# Target mean nearest-neighbour distance search in crystals of space group P3m1

Goal: among 11 crystals of space group P3m1, find one with a mean nearest-neighbour distance of 2.58 Å within 0.03 Å. Each candidate is calculated in turn with PBE using the unnamed code. Known values of mean atomic mass for the candidates are as follows.

| candidate | mean atomic mass (u) |
|---|---|
| MgCdTe2 | 98.0 |
| TiWCN | 64.4 |
| TiSiSnC | 51.7 |
| Ge5C7 | 37.3 |
| CdS | 72.2 |
| In2CO | 64.4 |
| AlInSbAs | 84.6 |
| GeSn3 | 107.2 |
| YZr2V | 80.6 |
| La2Y2Al2O9 | 43.6 |
| Zr2NbAl3N6 | 36.7 |

The choice is guided by earlier results for crystals of space group P3m1: where the mean atomic mass is higher, the mean nearest-neighbour distance is mostly larger too. The first candidate is Zr2NbAl3N6, and its mean nearest-neighbour distance comes out as 2.12 Å. Too low. Turning to a higher mean atomic mass, the next candidate is TiWCN (64.4 u), which gives 2.17 Å. With the value too low, AlInSbAs is tried next for its higher mean atomic mass of 84.6 u. Result: 2.59 Å. The search ends here, after three runs: this crystal meets the target, 2.58 Å.